We seek the pressure that brings the lattice parameter a of MnSnO3 (R-3) to 5.3245 Å. The tolerance is 0.0030 Å. Calculations use PBEsol in Quantum ESPRESSO. Calculations are available only at 0, 2.5, 5 and 7.5 GPa.

Run one uses 0 GPa and gives 5.3572 Å. Because pressure usually shortens the lattice parameters, a result that is too high points to 2.5 GPa. That setting gives 5.3386 Å. Drawing a straight line through the last two results points to about 4.4 GPa. At the nearest setting, 5 GPa, the result is 5.3224 Å. The target is reached within the tolerance. In total, three runs were made.